Among 13 films that contain copper, a crystal with a maximum atomic spin moment within 0.100 μB of 3.558 μB is sought. Each candidate is calculated in turn with PBE, using Quantum ESPRESSO 7.5.

Earlier calculations give the density of states near the Fermi level for every candidate, as shown in the following table.

| candidate | crystal structure | film | DOS within 0.2 eV of the Fermi level (states/eV per atom) |
|---|---|---|---|
| Co3Cu2(001) | Immm | 19.0 Å | 1.01 |
| MnCuSe2(11-20) | R-3m | 3.7 Å | 0.34 |
| Cu3SeO2(101) | – | 8 Å, Se at the surface | 0.46 |
| CuRh(11-20) | WC type | 8.0 Å | 1.35 |
| Ti3Al2Cu(001) | P2/m | 6.8 Å | 1.34 |
| MnZn2Cu(110) | P4/mmm | 7.7 Å | 0.61 |
| CoCuAg(010) | P2_1/m | 6.7 Å | 0.83 |
| FeCu3(110) | P4/mmm | 5.4 Å | 0.73 |
| Ni3CuPt2(110) | – | 12 Å, Cu at the surface | 1.47 |
| Co3NiCu2(100) | C2/m | 6.2 Å | 1.29 |
| Fe2CuAuP2(001) | – | 8 Å, P at the surface | 1.14 |
| Ni2Cu(11-20) | CdI2 type | 6.3 Å | 1.46 |
| Ni2CuPt(110) | – | 8 Å, Cu at the surface | 1.51 |

The choice is guided by earlier results for films that contain copper, in which a higher density of states near the Fermi level mostly coincides with a smaller maximum atomic spin moment.

We start with Ni2CuPt(110), which gives 0.716 μB. Being below the target, this calls for a lower density of states near the Fermi level. MnZn2Cu(110), at 0.61 states/eV per atom, gives 3.588 μB. This result lies within the tolerance, so this crystal is the one looked for.